Our aim was to tune the strain along [100] under uniaxial stress until the minimum direct gap of Al3GaO6 (Cm) came within 0.01 eV of 3.96 eV. All runs were done in Quantum ESPRESSO with PBE. The runs were limited to -1, 0, +1 and +2 %, so no other settings were available to us.

The run at +2 % comes out at 3.80 eV. The value from the first run, at the extreme setting, was too low. With only one direction left to go, we moved on to +1 %. This run gave 3.86 eV. Drawing a straight line through the last two results puts the target near −0.7 %, so we ran the closest available setting, −1 %, and got 3.95 eV. This meets the target of 3.96 eV within the tolerance, which ends the search.

The table that follows gives each of these runs in the order they were performed.

\begin{tabular}{lr}
\hline
strain (\%) & minimum direct gap (eV) \\
\hline
2 & 3.80 \\
1 & 3.86 \\
-1 & 3.95 \\
\hline
\end{tabular}